The aim of this series is to determine at which thickness of a film with (001) faces the mean nearest-neighbour distance of AgP2 (P2_1/c) reaches 2.2507 Å, within 0.0020 Å. Calculations with PET-OMat-S in UPET 0.3.1 are used to answer this. It should be noted that results can be obtained only at 7.2, 10.9, 14.5 and 18.1 Å.

The initial run was made at 10.9 Å and produced 2.2723 Å. As the value is too high and the direction of the dependence is not yet known, a second run followed at 14.5 Å, with the result 2.2812 Å. The last step went in the wrong direction, so the next run was made on the other side, at 7.2 Å. It gave 2.2515 Å. The search is therefore complete: 7.2 Å gives 2.2515 Å, which meets the target.

The table below gives the complete record of runs, arranged in the order in which they were made.

| thickness (Å) | mean nearest-neighbour distance (Å) |
|---|---|
| 10.9 | 2.2723 |
| 14.5 | 2.2812 |
| 7.2 | 2.2515 |